**Finding a crystal with a set ionisation energy among films with (11-20) faces**

Among 10 films with (11-20) faces, we looked for an ionisation energy of 5.207 eV to within 0.080 eV, calculating one candidate at a time with r2SCAN+D4 in VASP 6.6.1. The structures used here had been relaxed beforehand with PBEsol.

The table below lists the band gap of each candidate, taken from earlier calculations.

| candidate | crystal structure | film | band gap (eV) |
|---|---|---|---|
| BaAg2S2(11-20) | P-3m1 | 8.6 Å | 1.5 |
| MgHg2SeS2(11-20) | P3m1 | 8.4 Å | 1.6 |
| CaLi4MgSi2(11-20) | R3m | 6.7 Å | 0.4 |
| LiAlO2(11-20) | R-3m | 5.6 Å | 4.1 |
| Al2AsP(11-20) | R3m | 5.9 Å | 0.5 |
| B10Sb2P3N5(11-20) | – | 7 Å, Sb at the surface | 0.7 |
| BeO(11-20) | wurtzite | 10.8 Å | 6.9 |
| GaInN2(11-20) | P3m1 | 6.7 Å | 1.2 |
| CdO(11-20) | wurtzite | 7.3 Å | 1.0 |
| GaIn2SbAs2(11-20) | P3m1 | 8.6 Å | 1.1 |

Among films with (11-20) faces, a larger band gap had mostly gone with a higher ionisation energy in earlier results, and we chose candidates accordingly.

1. We started with CdO(11-20), which gave 6.136 eV.
2. Too high. The next candidate, CaLi4MgSi2(11-20), had a smaller band gap of 0.4 eV and came out at 3.526 eV.
3. A linear estimate gave about 0.8 eV for the band gap. The closest candidate left was B10Sb2P3N5(11-20), with 0.7 eV, and it came out at 4.620 eV.

After three runs, the search was stopped. The earlier results and the search rule pointed to a band gap between 0.7 eV and 1.0 eV for a target of 5.207 eV. No untried candidate lay in that interval, and the nearest value found was 4.620 eV, for B10Sb2P3N5(11-20).